Out of 12 films that contain phosphorus, we want the one with a work function of 3.8 eV within 0.1 eV. The work function comes from PBE calculations in the unnamed code, done candidate by candidate.

Earlier calculations give the mean nearest-neighbour distance for each candidate, as listed below.

| candidate | crystal structure | film | mean nearest-neighbour distance (Å) |
|---|---|---|---|
| NiPb3P4(100) | I-42m | 14.8 Å | 2.3862 |
| In3AsP2(110) | P4mm | 11.3 Å | 2.5967 |
| NbP(110) | I4_1md | 10.6 Å | 2.4887 |
| CoP2(001) | P2_1/c | 10.2 Å | 2.1735 |
| WP(001) | Pnma | 6.3 Å | 2.4585 |
| NbPS(001) | Immm | 12.0 Å | 2.4655 |
| MoP(10-10) | NiAs type | 14.0 Å | 2.4111 |
| GdPd2P2(100) | I4/mmm | 6.2 Å | 2.4683 |
| Ca4P2O(100) | I4/mmm | 6.8 Å | 2.5206 |
| In4Sb2AsP(11-20) | – | 8 Å, As at the surface | 2.7970 |
| AlGa2P2N(010) | – | 12 Å, N at the surface | 2.1517 |
| Sr4In2PN(010) | Amm2 | 7.9 Å | 2.7142 |

For films that contain phosphorus, earlier results show a work function that is mostly smaller where the mean nearest-neighbour distance is larger. We let this guide which candidate to try.

The first candidate is CoP2(001). Its work function comes out as 5.1 eV. Too high. The next candidate is NbP(110), with a larger mean nearest-neighbour distance of 2.4887 Å, and it gives 3.8 eV. The result lies within the tolerance, so this crystal is the one we wanted.